Question: at which biaxial strain in the (0001) plane does the in-plane stress of Hf2AlW2C3 (P-3m1) reach −5.59 GPa, within 0.70 GPa? Calculations with SevenNet-l3i5 in SevenNet answer it. Settings are limited to -3, -1.5, +1.5 and +3 %.

First run at +1.5 %: 3.80 GPa. The current result is too high. This points to −3 %, because more stretching needs more tensile stress, and the run at −3 % gives −7.29 GPa.

Since the results at −3 % and +1.5 % bracket the target, −1.5 % is tried next and gives −3.57 GPa. The target of −5.59 GPa falls between the results for −3 % and −1.5 %, and neither is close enough. The best available is −3 %, with −7.29 GPa. Interpolating linearly between the two gives about −2.3 %.